### Tuning the band gap of BN (zinc blende) by strain along [001] under uniaxial stress

At which strain along [001] under uniaxial stress does the band gap of BN (zinc blende) reach 4.032 eV, within 0.020 eV? Calculations with TM in VASP answer this. Calculations can be run at 0, +1.2, +2.4 and +3.6 % only.

The search starts at +1.2 %, with a result of 4.288 eV. This is too high, and one run does not show which way to go. A second run at +2.4 % gives 4.158 eV.

Taking the last two runs as a straight line, the target falls at about +3.6 %. The closest setting available, +3.6 %, yields 4.033 eV. The result is within the tolerance, and the search stops.